### Tuning the mean nearest-neighbour distance of Hg4Te3Se (R3m) by biaxial strain in the (0001) plane

Exercise: at which biaxial strain in the (0001) plane does the mean nearest-neighbour distance of Hg4Te3Se (R3m) reach 2.7313 Å, within 0.0020 Å? Calculations with PBEsol in VASP answer this. Runs are possible only at -4.5, -3, -1.5 and 0 %.

The first run, at 0 %, gives 2.7602 Å. With the value too high and given that stretching a crystal usually moves its atoms apart, the search moves to -3 %. Result: 2.7322 Å. This lies within the tolerance, so the search ends after two runs.